The question was at which number of layers GaSe (P-6m2) would have an electron affinity of 3.437 eV, to within 0.010 eV. Calculations with HSE06@PBE in GPAW 26.7.0 were used to answer it. All crystals had first been relaxed with PBE+D3(BJ), and these structures were then used for the calculations. We were able to run the calculations at 1, 2, 3 and 4 layers and at no other settings.

At 3 layers, the first calculation gave 3.702 eV. The value was above the target. Since one run could not show the direction, a second run was made at 4 layers, which gave 3.724 eV. The last step had gone the wrong way, so the next run was made at 2 layers, on the other side. It gave 3.594 eV. The change went the right way but fell short of the target, so I went further, to 1 layer. It gave 3.433 eV. Since this lay within the tolerance, no further runs were needed, and four runs had been made in total.